### Searching crystals of space group C2/c for one with the wanted mean nearest-neighbour distance

The question was which of 9 crystals of space group C2/c has a mean nearest-neighbour distance of 2.0886 Å, to within 0.0200 Å. I calculated the mean nearest-neighbour distance for one candidate at a time with SevenNet-l3i5+D3(BJ) in SevenNet.

For guidance, the table below gives the known mean atomic mass of each candidate.

| candidate | mean atomic mass (u) |
|---|---|
| Sr2ScNbO6 | 40.9 |
| GeO2 | 34.9 |
| MgGeO3 | 29.0 |
| NaZnBO3 | 24.5 |
| NaMgBO3 | 17.7 |
| Ta2O5 | 63.1 |
| Hf2N2O | 80.2 |
| NaCaBO3 | 20.3 |
| Sr2ScTaO6 | 49.7 |

For crystals of space group C2/c, previous results suggest that where the mean atomic mass is higher, the mean nearest-neighbour distance is mostly larger too. I let that guide the search.

Ta2O5 was calculated first and gave a mean nearest-neighbour distance of 1.9059 Å.

That is too low, so the next candidate had a higher mean atomic mass: Hf2N2O, at 80.2 u. It gave 2.0801 Å.

So this is the crystal in question, and the search ended after two runs.